The question addressed here is which of 14 crystals that contain lithium has a minimum direct gap of 1.584 eV, within 0.200 eV. The minimum direct gap is calculated with WC in Elk, one candidate at a time. The calculations were performed on structures relaxed beforehand with PBEsol.

For all candidates, the mean atomic mass is available beforehand. The values are as follows.

```
candidate              mean atomic mass (u)
Na2Li2SO (R-3m)                       17.99
LiBr (rock salt)                      43.42
LiCoO2 (P6_3mc)                       24.47
LiGaO2 (R-3m)                         27.17
LiMgBi (half-Heusler)                 80.08
Li3OF (Pm-3m)                         11.16
BaLiBi (P-6m2)                       117.75
LiMgN (half-Heusler)                  15.08
BaLiSb (P-6m2)                        88.68
LiAlO2 (R-3m)                         16.48
LiYSe2 (R-3m)                         63.45
Na2Li2TeO (R-3m)                      33.91
LiZnN (half-Heusler)                  28.78
Li2S (antifluorite)                   15.31
```

In earlier results for crystals that contain lithium, the mean atomic mass and the minimum direct gap mostly move in opposite directions: a higher mean atomic mass goes with a smaller minimum direct gap. This is used to select candidates.

The first candidate is LiMgN, whose minimum direct gap comes out as 2.448 eV. This is too high, so a crystal with a higher mean atomic mass is taken next: LiZnN, whose mean atomic mass is 28.78 u. It gives 0.664 eV. A straight line through the last two results puts the target at a mean atomic mass of about 21.71 u. LiCoO2 comes nearest among those left, at 24.47 u. It gives 1.086 eV. This is too low, so a crystal with a lower mean atomic mass is taken next: Na2Li2SO, whose mean atomic mass is 17.99 u. It gives 1.834 eV. The search ends here without a match. Taken together with the guiding rule, the results so far place the mean atomic mass of the wanted crystal between 17.99 u and 24.47 u, yet none of the untried candidates falls in this interval. The closest result, obtained after four runs, was that of Na2Li2SO, at 1.834 eV.